Finding the biaxial strain in its plane that gives GaInSeS (single layer) a chosen minimum direct gap

Calculations with r2SCAN, run in VASP 6.6.1, can tell us at which biaxial strain in its plane the minimum direct gap of GaInSeS (single layer) comes to 2.141 eV, within a tolerance of 0.020 eV. It helps to keep in mind that the calculations cover just -1, -0.5, 0, +0.5 and +1 %, and nothing beyond these settings.

A first calculation at −0.5 % yields 2.320 eV.

That is too high, and a single run does not show which way to move, so a second run is made at −1 %. It gives 2.406 eV.

Following a straight line through the latest two runs leads to roughly +0.54 %. At +0.5 %, the closest setting, the value is 2.144 eV.

With 2.144 eV at +0.5 %, the 2.141 eV target is met after three runs.